Our target is a Young's modulus of 207.35 GPa, within 5.00 GPa, among 10 crystals of space group P4mm that contain ruthenium. The Young's modulus is calculated one crystal at a time with PET-OMat-S in UPET. For reference, these are the formation energies of the candidates from earlier calculations.

```
candidate      formation energy (eV/atom)
NiIrRuGe                             0.03
Mn3Ru3Sn2                            0.14
Al3CoNiRu                           −0.64
CuPtIrRu                            −0.03
Ru4SbP                               0.02
HfTiRu3                             −0.18
Ru4BiP                               0.25
AlGaCo2Cu2Ru2                       −0.01
Ru4AsP                              −0.11
TiVMnRu                             −0.44
```

Earlier results give a guide for crystals of space group P4mm that contain ruthenium: when the formation energy is higher, the Young's modulus is mostly lower.

First up is CuPtIrRu, with a Young's modulus of 300.54 GPa. That is too high, so next we take a crystal with a higher formation energy: Ru4BiP, whose formation energy is 0.25 eV/atom. It gives 101.40 GPa. A straight line through the last two results puts the target at a formation energy of about 0.10 eV/atom. Of those left, Mn3Ru3Sn2 comes nearest (0.14 eV/atom), and it gives 131.86 GPa. The value is too low. Going to a lower formation energy, the next candidate is AlGaCo2Cu2Ru2 at −0.01 eV/atom, giving 165.99 GPa. Let's close this search. Our rule and the runs so far tell us the right crystal should sit between −0.03 eV/atom and −0.01 eV/atom in formation energy. There is no remaining candidate in that interval. Of everything we computed, AlGaCo2Cu2Ru2 came closest, with 165.99 GPa.